The task is to find, among 10 crystals that contain tin, a crystal with a transverse speed of sound of 3.530 km/s, to within 0.100 km/s, calculating one candidate at a time with MACE-MPA-0+D3(BJ) in MACE 0.3.16. Here is the volume per atom for each candidate, taken from earlier calculations:

```
candidate      structure  volume per atom (Å³)
Cs2Sn2I3Br3         Pmmm                43.273
SnSiO4             F-43m                22.781
Ge3SnO7               C2                12.354
Zn2Cd2GeSnO8        Pmm2                12.548
Si2GeSnO8           Immm                 9.410
Ba3Ti2SnO9          Amm2                13.546
ZrSi2Ge4SnO16         Cm                 9.861
Mg2SnTe3            Immm                27.284
SiGeSn2O8           Pmmm                10.495
KScSn2O6            Amm2                13.563
```

Earlier results for crystals that contain tin show that a larger volume per atom mostly goes with a lower transverse speed of sound, and we use that to pick the next candidate. Our first pick is SiGeSn2O8. It comes out at 4.367 km/s. The result is too high, so a crystal with a larger volume per atom comes next: SnSiO4, with a volume per atom of 22.781 Å³. It gives 3.104 km/s. We're below the target, so we pick KScSn2O6, whose volume per atom of 13.563 Å³ is smaller. That gives 3.544 km/s. This is the one we wanted, and the search ends after three runs.